Using PBE in the unnamed plane-wave code, candidates from 9 crystals that contain tin are calculated in turn to find an electronic permittivity of 2.6, within 0.3. Minimum direct gap of each candidate, from earlier calculations:

```
candidate              minimum direct gap (eV)
SnSiO4 (I-4)                              3.41
CdSnF6 (R-3)                              3.91
TiPtSn (half-Heusler)                     1.45
SnS2 (I-42d)                              1.90
SnO2 (C222_1)                             2.09
SiGe2Sn3C6 (Cm)                           1.53
Mg2SnO4 (spinel)                          1.94
Si7SnC8 (R3m)                             2.06
Li2SnF6 (P-31m)                           5.11
```

For crystals that contain tin, earlier calculations found a lower electronic permittivity mostly where the minimum direct gap is larger. The next candidate is picked on that basis.

SnO2 is calculated first and gives 3.0.

Since the value is too high, SnSiO4 is tried next for its larger minimum direct gap of 3.41 eV. It gives 2.6.

Found after two runs: this crystal is within the tolerance of the target value.